For BaZrAl2O6 (R32), the pressure yielding a mean nearest-neighbour distance of 2.005 Å to within 0.002 Å is sought. SevenNet-l3i5 calculations with SevenNet 0.13.0 are used for this purpose. The search was confined to the discrete settings 0, 3, 6 and 12 GPa.

A value of 2.015 Å results from the initial calculation at 0 GPa.

The current value was too high. Given that pressure usually brings the atoms closer together, a run at 6 GPa was carried out, and 1.994 Å was found.

From a straight line through the two most recent results, the target is expected at about 2.9 GPa. At 3 GPa, the nearest available setting, 2.004 Å is obtained.

With this value, the target of 2.005 Å is reached within the tolerance after three runs, and the search was stopped.